To find a crystal with a band gap of 3.98 eV within 0.20 eV among 10 crystals that contain yttrium, candidates are calculated one after another with r2SCAN in VASP. For each candidate, the mean nearest-neighbour distance is known from earlier calculations and appears in the following table.

```
candidate          mean nearest-neighbour distance (Å)
SrYPb6 (Fm-3m)                                    3.48
YAgSe2 (P3m1)                                     2.68
LuYRu6C4 (P6/mmm)                                 2.26
YSc2AlN4 (R-3m)                                   2.23
LaLu3Y2O9 (Cm)                                    2.23
LiYO2 (P6_3/mmc)                                  1.90
Sr2YSbO6 (Fm-3m)                                  2.19
Y2Cu3BiO6 (C2/m)                                  1.94
Y2AlN3 (C2/m)                                     2.17
Y3Sc2AlN6 (Cm)                                    2.22
```

Among crystals that contain yttrium, a larger mean nearest-neighbour distance mostly goes with a smaller band gap, according to earlier results. The search uses this trend to pick the next candidate. The first candidate is YSc2AlN4, with a band gap of 0.56 eV. Since the result falls short of the target, the next choice is LiYO2, whose mean nearest-neighbour distance of 1.90 Å is smaller. It yields 3.89 eV. This crystal is the one sought, which ends the search after two runs.